At what strain along [0001] under uniaxial stress does Si2GeC (P3m1) reach a mean nearest-neighbour distance of 2.0256 Å, to within 0.0010 Å? To find out, we run r2SCAN calculations in VASP at several settings. The set of settings that can be run is fixed to -3.6, -2.4, -1.2 and 0 %.

At 0 %, the first calculation comes out at 2.0389 Å. The current result is too high. It is known that stretching a crystal usually moves its atoms apart, so the search continues with -1.2 %. This gives 2.0317 Å. The last two results, joined by a straight line, point to about -2.2 %. Running at the nearest available setting, -2.4 %, gives 2.0250 Å. This is within the tolerance of the target, so the search stops here.